Target: a minimum optical phonon frequency of 137 cm⁻¹, with a tolerance of 4 cm⁻¹. Candidates: 14 crystals of four elements. Each is calculated in turn with PET-OMat-S in UPET. For each candidate, the bulk modulus from earlier calculations is listed here.

| candidate | structure | bulk modulus (GPa) |
|---|---|---|
| InHgPSe | R3m | 48 |
| Si2Ge3Sn2C | Amm2 | 63 |
| YAlGaN3 | Cm | 154 |
| TiAlCoNi | Pmmm | 155 |
| AlGaIn2O6 | P-6m2 | 174 |
| LaYAu2Bi4 | P4mm | 56 |
| In2Ni4CuAg | Pm | 131 |
| Ti3NiPd4Si8 | Pm | 141 |
| CoNiRu2Si8 | P4mm | 155 |
| Mg2TiGeO6 | R3 | 161 |
| AlRuBi2O6 | R-3 | 131 |
| LiInCdNi | F-43m | 73 |
| Y4AlInN6 | P3m1 | 119 |
| Li2Y2MgSn | P-6m2 | 40 |

We choose candidates with one rule in mind: in earlier results for crystals of four elements, those with a higher bulk modulus mostly had a higher minimum optical phonon frequency.

1. We start with Si2Ge3Sn2C. Its minimum optical phonon frequency comes out as 35 cm⁻¹.
2. Because the result is too low, Mg2TiGeO6 is calculated next. Its bulk modulus of 161 GPa is higher, and it yields 186 cm⁻¹.
3. That result is too high, so a crystal with a lower bulk modulus comes next: In2Ni4CuAg, whose bulk modulus is 131 GPa. It gives 56 cm⁻¹.
4. From the last two results, a linear estimate places the target at a bulk modulus of about 150 GPa. Among the candidates left, YAlGaN3 with 154 GPa is nearest. It gives 139 cm⁻¹.

That matches the target within the tolerance. This crystal is the one we were looking for.